For Ti2Sn (P6_3/mmc), the question is what share of Sn replaced by Sb gives a lattice parameter c of 5.6575 Å, within 0.0010 Å. Runs at different settings were calculated in MACE with MACE-MPA-0. Calculations can only be carried out at the following settings: 0, 6.25, 12.5 and 25 %.

The search starts at 25 %, where the result is 5.6396 Å.
Since the first result was too low and it came from the setting at the very end of the range, the search had to move in the only direction left. This led to 6.25 %, which gave 5.6616 Å.
A linear estimate from the last two runs gives about 9.7 %. The next run is therefore made at 12.5 %, the nearest available setting, and gives 5.6544 Å.
No setting gives a result within the tolerance. The settings 6.25 % and 12.5 % are next to each other, and the target of 5.6575 Å falls between their results. Of the two, 12.5 % comes closest with 5.6544 Å, and a linear interpolation places the target at roughly 9.8 %.